To settle which share of Se replaced by S yields a lattice parameter a of 3.65 Å for MgSe (NiAs type), within 0.01 Å, a series of r2SCAN calculations was run in the unnamed plane-wave code. Runs are available at 0, 16.7, 66.7, 83.3 and 100 % and at no other settings.

To begin with, a run at 16.7 % gives 3.81 Å. Too high, then. With just one result there is no telling which way to turn, so the search tries 0 % next and obtains 3.85 Å. On a linear estimate, the target lies at about 84 %. The nearest setting that can be used is 83.3 %, and it gives 3.68 Å. A straight line through the last two runs reaches the target at about 98 %. The nearest available setting is 100 %, which gives 3.65 Å. This is within the tolerance of the target value, so no further runs are needed.